# Finding the pressure that gives MoSiC2 (P-4m2) the wanted lattice parameter c

I want to know at which pressure the lattice parameter c of MoSiC2 (P-4m2) comes to 4.7883 Å, within 0.0020 Å. To find out, I run TPSS calculations in VASP. I can only run the calculation at the following settings: 0, 2.5, 5 and 7.5 GPa.

I begin at 0 GPa, which gives 4.8216 Å. My result is too high at this point. Since pressure usually shortens the lattice parameters, the next setting should be 5 GPa. It gives 4.7991 Å. A linear estimate based on the last two runs gives about 7.4 GPa. Since 7.5 GPa is the nearest setting available, I run it and find 4.7890 Å. This is within the tolerance, so the search ends here.